### Finding the strain along [100] under uniaxial stress for a target mean nearest-neighbour distance in CuAgSnSe3 (Cm)

At which strain along [100] under uniaxial stress does the mean nearest-neighbour distance of CuAgSnSe3 (Cm) come to 2.4458 Å, within 0.0005 Å? This is answered with calculations in GPAW, using PBEsol. Runs can be carried out at -1.5, -0.75, 0, +0.75 and +1.5 % and at no other settings.

At 0 %, the first run gives 2.4482 Å. The last value was too high. It is known that stretching a crystal usually moves its atoms apart. We therefore try −1.5 %. With this setting the result is 2.4438 Å. The last two runs define a straight line. That line meets the target at about −0.82 %. The next run is at the nearest available setting, −0.75 %, and gives 2.4459 Å. The result falls inside the tolerance. The search is complete.